**Adjusting the lattice parameter c of Ti2NbW3N6 (P3m1) by pressure**

This section describes a search for the pressure that brings the lattice parameter c of Ti2NbW3N6 (P3m1) to 16.87 Å, within 0.01 Å. All runs use PBEsol in VASP. The set of admissible settings is restricted to 0, 2.5, 5, 7.5 and 10 GPa.

Starting at 10 GPa, the value obtained is 16.75 Å. With the value too low, the relation that pressure usually shortens the lattice parameters determines the side on which to continue. The run at 7.5 GPa returns 16.78 Å. From the last two points, a linear estimate puts the target at roughly 0.0 GPa. Using 0 GPa, the nearest available setting, the calculation gives 16.87 Å. The result matches the target within the tolerance, and the workflow stops after three runs.